Screening crystals that contain copper for a target minimum direct gap

This search covers 9 crystals that contain copper. The target minimum direct gap is 3.9 eV, with a tolerance of 0.1 eV. One candidate at a time is calculated with mTASK, using VASP 6.6.1. The structures used here were not relaxed with the same method. Their relaxation had been done with r2SCAN.

Before the search, the mean atomic mass is known for all candidates. Here are the values.

| candidate | mean atomic mass (u) |
|---|---|
| In2CuAgTe4 (I-4) | 113.93 |
| GaCuO2 (R-3m) | 41.32 |
| InCuSe2 (P-4m2) | 84.08 |
| CuBC4N4 (P-43m) | 17.84 |
| CuInS2 (P-4m2) | 60.62 |
| Mg2AlCuS4 (I-42m) | 33.42 |
| CuAgSb2O4 (Pmn2_1) | 59.87 |
| CuAgSb2S4 (Pmn2_1) | 67.90 |
| HfZnCu2S4 (I-42m) | 62.40 |

Earlier results for crystals that contain copper show a pattern. Those with a higher mean atomic mass mostly have a smaller minimum direct gap. This guides our choice among them.

The first candidate is Mg2AlCuS4. Its minimum direct gap comes out at 3.6 eV.

Since the result is too low, the next candidate has a lower mean atomic mass. It is CuBC4N4, whose mean atomic mass is 17.84 u. The calculation gives 4.0 eV.

The result lies within the tolerance. So this is the crystal sought.